### LaCuS2 (P2_1/c): pressure required for a specified volume per atom

For LaCuS2 (P2_1/c), the pressure is varied until the volume per atom reaches 16.94 Å³ within 0.10 Å³. All runs use PBEsol in VASP 6.6.1. Only the settings 0, 4, 8 and 16 GPa are supported for runs.

A first calculation at 0 GPa gives 19.81 Å³. 8 GPa is chosen next because the value is too high and pressure lowers the volume per atom. The calculation returns 18.12 Å³. A straight line through the last two runs reaches the target at about 13.6 GPa. The nearest available setting is 16 GPa, which gives 16.92 Å³. With this result inside the tolerance, the workflow finishes after three runs.